Which of 12 crystals that contain germanium has a minimum direct gap of 1.410 eV, within 0.200 eV? The minimum direct gap is calculated with PBE0 in VASP, one candidate at a time. All calculations start from structures that had been relaxed with r2SCAN. The table below lists the mean atomic mass of every candidate, known beforehand.

```
candidate,mean atomic mass (u)
Si2GeSnO8 (C2),31.3
Y4HfGe3O14 (R-3m),44.4
WGeO5 (Pm),48.1
Cu2HgGeS4 (I-42m),66.1
CdAg2GeS4 (Pmn2_1),66.1
ZrSi2GeO8 (P-1),29.0
Si3Ge5 (Cm),55.9
ZrSi2GeO8 (P3m1),29.0
TiSiGeO6 (P2),27.2
TiPdGe (half-Heusler),75.6
CdCu2GeSe4 (I-42m),78.5
SiGeO4 (P312),27.5
```

Earlier results for crystals that contain germanium show that those with a higher mean atomic mass mostly have a smaller minimum direct gap. This guides the choice of the next candidate.

The first candidate is WGeO5, with a minimum direct gap of 3.344 eV. The value exceeds the target. A crystal with a higher mean atomic mass is next, Cu2HgGeS4 with 66.1 u, and it gives 1.766 eV. This is too high, so the next candidate has a higher mean atomic mass: TiPdGe, at 75.6 u. It gives 2.706 eV. For TiPdGe, the result lies further from the target than before. This shows that the mean atomic mass does not determine everything. Since the value exceeds the target, we turn to a crystal with a higher mean atomic mass, CdCu2GeSe4 (78.5 u). Its result is 1.469 eV. Its value matches the target of 1.410 eV within the tolerance, so this is the crystal we were looking for.